We look for a crystal with a longitudinal speed of sound of 3.1 km/s, give or take 0.1 km/s, among 10 crystals of space group P4/mmm that contain tellurium. The calculations use PBEsol in GPAW and are done for one candidate at a time.

Before the search, we gather the volume per atom of each candidate from earlier calculations into a table.

```
candidate   volume per atom (Å³)
CaSnTe2                   31.328
Ca2TeSe                   28.365
Sn4Te3Se                  29.782
SrMgTe2                   31.679
Ge2TeSe                   23.642
HfTeF2                    23.373
WTeO6                     13.487
HgCdTe2                   26.930
Pb4Te3Se                  32.053
SnPb3Te3Se                31.381
```

We can be guided by a trend seen before in crystals of space group P4/mmm that contain tellurium: those with a larger volume per atom mostly have a lower longitudinal speed of sound.

We start with Sn4Te3Se. The calculation gives 3.7 km/s. Since the value is too high, we look for a larger volume per atom. SrMgTe2, at 31.679 Å³, gives 3.9 km/s. This goes against our rule of thumb: SrMgTe2 lies further from the target. Clearly the volume per atom does not decide everything, and the search goes on. Since the value is too high, we look for a larger volume per atom. Pb4Te3Se, at 32.053 Å³, gives 3.2 km/s. The result fits the target of 3.1 km/s, so this is the crystal we wanted. In all, the search took three runs.